The question was at which strain along [0001] under uniaxial stress the density of Li2TaNbO6 (R3) would reach 5.977 g/cm³, within 0.004 g/cm³. Calculations with PET-OMat-S+D3(BJ) in UPET were used to answer it. No settings other than -1.6, -0.8, 0, +0.8 and +1.6 % could be used for the runs.

The search began at -1.6 %, where the value came out at 6.035 g/cm³.

So far the result had been too high. It is known that stretching a crystal usually lowers its density. The search therefore moved to -0.8 %, and this gave 6.015 g/cm³.

A linear estimate from the last two runs placed the target near +0.72 %. The run was made at the nearest available setting, +0.8 %, and gave 5.976 g/cm³.

This result met the target of 5.977 g/cm³ within the tolerance, which ended the search after three runs.